This section concerns the biaxial strain in the (0001) plane needed for the volume per atom of MgZnO2 (P3m1) to reach 11.90 Å³, within a tolerance of 0.03 Å³. I ran PBEsol calculations in VASP at successive settings. Calculations can be carried out only at the following settings: -3.6, -2.4, -1.2 and 0 %.

I started the search at -2.4 %, which gave 11.52 Å³. The value obtained so far was too low. Since stretching a crystal usually gives it more volume, I chose 0 % as the next setting, which gave 11.88 Å³. This is close enough to 11.90 Å³ to fall within the tolerance, so no further runs were needed.